### Finding the share of Zr replaced by V that gives ZrN (rock salt) a chosen lattice parameter a

This section searches for the share of Zr replaced by V that brings the lattice parameter a of ZrN (rock salt) to 4.5514 Å, to within 0.0020 Å, using PBEsol calculations in Quantum ESPRESSO. For this question the available settings are 0, 3.7, 6.25 and 12.5 %. No other values can be computed.

A first run is made at 3.7 %. It gives 4.5385 Å. With the result too low and only one point so far, a second run at 12.5 % is needed. It yields 4.5077 Å.

Following a straight line through the last two runs, the target lies near 0.0 %. The next run uses 0 %, the nearest setting, and gives 4.5517 Å. Since this falls within the tolerance, the search is complete after three runs.